Question: at which share of Sc replaced by Al does the Young's modulus of ScN (rock salt) come to 461.5 GPa, within 7.0 GPa? I answer it with PBEsol calculations in VASP. My choice is limited to 0, 50, 75 and 100 %.

I begin with 0 % and get 396.8 GPa. I started at one end of the available settings and the value was too low. Every remaining setting lies on one side. With 50 % the value is 422.7 GPa. Right way, too small a step. I try 75 %, which gives 461.3 GPa. That is within the tolerance, so I stop here.